Calculations with PBEsol in VASP 6.6.1 are used to find a biaxial strain in the (001) plane for Co3Ni2Si10 (Immm). At that setting, the mean nearest-neighbour distance should equal 2.302 Å within 0.002 Å. Calculations are available only at the following settings: -3, -1.5, 0, +1.5 and +3 %.

At 0 %, the starting point, the value is 2.295 Å.

So far the result is too low. It is known that stretching a crystal usually moves its atoms apart. The search therefore moves to +3 %. The value there is 2.308 Å.

A linear estimate from the last two results points to about +1.6 %. We take the closest setting, +1.5 %, and obtain 2.303 Å.

This lies within the tolerance of the target, so the search ends.